Among 10 crystals of space group Imma that contain sulfur, we look for one with a transverse speed of sound of 2.777 km/s, to within 0.040 km/s. Candidates are calculated one after another with PET-MAD-S 1.6 in UPET. Known in advance for every candidate: the mean atomic mass.

```
candidate  mean atomic mass (u)
TiSnS4                     49.1
CaMgS2                     32.1
PdMoS4                     55.1
HfSnS4                     70.9
PtSnS4                     73.7
SnSeS                      76.6
Pb2SeS                    131.4
MoGeS4                     49.5
PtMoS4                     69.9
HfSnTe2S2                 102.8
```

Among crystals of space group Imma that contain sulfur, a higher mean atomic mass has mostly gone with a lower transverse speed of sound in earlier results. The search uses this as a guide. For Pb2SeS, the first candidate, the calculated transverse speed of sound is 1.783 km/s. Too low, so a lower mean atomic mass is chosen: HfSnTe2S2, at 102.8 u. Result: 1.808 km/s. Since the value is below the target, we move to a lower mean atomic mass and take PtMoS4, whose mean atomic mass is 69.9 u. The result is 2.109 km/s. To raise the result, TiSnS4 is taken next, with a lower mean atomic mass of 49.1 u. It gives 2.804 km/s. The result is within the tolerance, so this is the crystal that was looked for.